We want to find the thickness of a film with (001) faces that brings the band gap of CaSe (rock salt) to 3.57 eV, with a tolerance of 0.02 eV, using HSE06@PBE calculations in GPAW. The crystal structures used here had been relaxed beforehand with another method, PBEsol. Runs are available only at 5.9, 8.8, 11.8 and 14.7 Å, and no intermediate settings may be used.

The first run, at 14.7 Å, gives 3.20 eV. With the first setting taken from one end of the range, the value it gives is too low, and so the search can only continue in one direction. Moving on to 11.8 Å, we obtain 3.26 eV. Since the last step helped but fell short, we go on to 5.9 Å, which gives 3.57 eV. This is within the tolerance of the target, so the search ends here.